Here we search for one setting. What pressure brings the lattice parameter b of AlB3N4 (Imm2) to 12.4714 Å? We accept any result within 0.0900 Å. The runs use VASP with PBE+D3(BJ). Runs are possible at 0, 1.5, 3 and 4.5 GPa, and at no other setting.

We start at 0 GPa. The result is 12.6744 Å. Physics tells us that pressure usually shortens the lattice parameters. The value is too high, so we step to 1.5 GPa. The result is 12.2090 Å. The search ends without a match. Settings 0 GPa and 1.5 GPa are neighbours, and the target of 12.4714 Å falls between their results. Neither result is close enough. The nearer one is 0 GPa, at 12.6744 Å. Drawing a straight line between them, we would expect the target at about 0.7 GPa.